**BN (single layer): adjusting biaxial strain in its plane to reach a wanted band gap**

To see at which biaxial strain in its plane BN (single layer) attains a band gap of 4.496 eV, within 0.009 eV, we run a sequence of calculations with PBE in GPAW. The calculations are limited to a fixed set of settings, namely 0, +0.75, +1.5 and +2.25 %, and no values in between are available.

We begin at 0 % and obtain 4.667 eV.

With the first run at one end of the range and its value too high, there is only one direction left to search. +1.5 % comes next and yields 4.551 eV.

From a linear estimate based on the last two runs, the target should lie near +2.21 %. The run at +2.25 %, as close as the settings allow, gives 4.494 eV.

This is within the tolerance, and the search is complete after three runs.

For reference, all of these runs are collected here in the order they were carried out.

| strain (%) | band gap (eV) |
|---|---|
| 0 | 4.667 |
| 1.5 | 4.551 |
| 2.25 | 4.494 |